Aim: find among 10 crystals of space group Cm that contain nitrogen one whose density is 5.345 g/cm³, within 0.300 g/cm³. Candidates are run one by one with MACE-MPA-0 in MACE. The mean atomic mass is available for all the candidates, as follows.

```
candidate	mean atomic mass (u)
Sc4TiPN4	31.5
Ta3VN5	73.8
Al2BN3	17.8
HfSiN2O	50.1
Ga3BP3N	40.9
ZrHfTi2N4	52.7
Ta3Nb4VC6N2	66.6
TiSiN2O	24.0
ZrSiN2O	32.7
Ta4Nb2N3	105.7
```

For crystals of space group Cm that contain nitrogen, earlier data show a higher density mostly accompanying a higher mean atomic mass. That trend informs which candidate comes next. We begin with Al2BN3. Its density is calculated as 3.304 g/cm³. That is too low, so a crystal with a higher mean atomic mass is next: ZrSiN2O, whose mean atomic mass is 32.7 u. It gives 3.667 g/cm³. By a linear estimate the target sits at a mean atomic mass of about 101.6 u, so the next candidate is Ta4Nb2N3, with 105.7 u, the nearest of those left. Result: 12.869 g/cm³. A straight line through the last two results puts the target at a mean atomic mass of about 46.0 u. Of those left, HfSiN2O (50.1 u) is nearest, and it gives 5.816 g/cm³. Linear estimate from the last two results: a mean atomic mass of about 46.4 u. The closest remaining candidate is Ga3BP3N, at 40.9 u, which gives 4.166 g/cm³. No match found over five runs. The search rule, taken with the results to date, points to a mean atomic mass between 40.9 u and 50.1 u for the crystal we are after. None of the candidates not yet tried lies in that interval. The closest was HfSiN2O, at 5.816 g/cm³.